**Finding the biaxial strain in the (001) plane that gives PHF2 (P2_12_12_1) a chosen strain normal to the plane**

At what biaxial strain in the (001) plane does the strain normal to the plane of PHF2 (P2_12_12_1) reach −0.37 %, to within 0.05 %? We answer this with calculations using r2SCAN+D3(BJ) in VASP. We can carry out runs at -2, -1, +1 and +2 % and at no other settings.

We begin at −2 % and obtain 0.62 %. So far the value is too high. Physics gives a clear hint here: a crystal that is stretched in a plane usually gets thinner across it. Following that hint, we move to −1 % and obtain 0.31 %. A linear estimate from the last two runs puts the target near +1.2 %. The nearest setting we can use is +1 %, and it gives −0.17 %. A straight line through the last two runs reaches the target at about +1.8 %. The nearest setting available is +2 %, which gives −0.35 %. That is close enough to the target of −0.37 %, so we stop.

The table below lists all runs described above, in the order in which they were carried out.

| strain (%) | normal strain (%) |
|---|---|
| −2 | 0.62 |
| −1 | 0.31 |
| 1 | −0.17 |
| 2 | −0.35 |